Which of 16 crystals that contain gallium has a longitudinal speed of sound of 9.2 km/s, within 0.2 km/s? To answer this, candidates are calculated one after another with PET-MAD-S 1.6 in UPET. The volume per atom of each candidate is known from earlier calculations and is listed in the table below.

\begin{tabular}{lrr}
\hline
candidate & structure & volume per atom (Å³) \\
\hline
GaB3P4 & P-43m & 13.6 \\
NaGaS2 & I-42d & 22.8 \\
Al3GaPN3 & P1 & 12.6 \\
GaCd2CuS4 & I-42m & 21.8 \\
Al3GaB2N6 & P3m1 & 9.1 \\
Al3GaSb4 & P-43m & 29.4 \\
Sc5GaN6 & C2/m & 11.0 \\
Al4GaSb5 & I-4 & 29.4 \\
AlGa3Bi3P & Cm & 28.9 \\
GaCuTeSe & P3m1 & 24.7 \\
AlGa3SbP3 & Amm2 & 22.4 \\
AlGa3InSb5 & R3m & 30.2 \\
Ga4As3F3 & C2 & 18.7 \\
Al4Ga2Sb5As & Cm & 28.2 \\
Al2Ga2Bi2SbP & C2 & 28.0 \\
Al3Ga3Cd2 & P-4m2 & 18.2 \\
\hline
\end{tabular}

Among crystals that contain gallium, a larger volume per atom has mostly come with a lower longitudinal speed of sound in earlier results. The search used this to decide which candidate to try.

The first candidate is AlGa3Bi3P, and its longitudinal speed of sound comes out as 3.6 km/s. Because this is too low, we move to a smaller volume per atom and calculate Sc5GaN6, whose volume per atom is 11.0 Å³. This gives 9.2 km/s. This crystal meets the target within the tolerance, which ended the search after two runs.